My aim was to find a crystal among 13 crystals that contain lead with a formation energy of -1.98 eV/atom, allowing a deviation of 0.10 eV/atom. Each candidate was calculated separately with PBE+U in VASP. The candidates and their known mean atomic mass are given in the following table.

| candidate | structure | mean atomic mass (u) |
|---|---|---|
| Fe3Pb2O5 | P2/m | 66.2 |
| FeGe2Pb2O7 | P-42_1m | 60.6 |
| Fe2Pb4Bi2O13 | Imm2 | 74.6 |
| SmVPb2O6 | C2/c | 71.2 |
| CoPbF5 | P2_1/c | 51.6 |
| Eu12Co6Pb | Im-3 | 125.5 |
| V2NiPb2O8 | P2_1/m | 54.1 |
| V2Pb2O7 | Imma | 57.1 |
| CoWPb2O6 | C2/m | 75.3 |
| RbNiPbO4 | Pnma | 59.3 |
| EuDyNi2Pb | P4_2/mnm | 127.8 |
| GdMn3Pb2 | P6/mmm | 122.7 |
| NaVPbO4 | Pnma | 49.3 |

Among crystals that contain lead, a higher mean atomic mass mostly goes with a higher formation energy, according to earlier results. This helped me decide which candidate to try.

1. The search started with Fe3Pb2O5, whose formation energy turned out to be -1.35 eV/atom.
2. Since the result was above the target, I moved to a lower mean atomic mass and tried NaVPbO4 (49.3 u), which gave -2.15 eV/atom.
3. A straight line through the last two results puts the target at a mean atomic mass of about 52.9 u. Of the candidates left, V2NiPb2O8 (54.1 u) comes nearest, and it gave -1.96 eV/atom.

That meets the target of -1.98 eV/atom within the tolerance, so this is the crystal I wanted, found after three runs.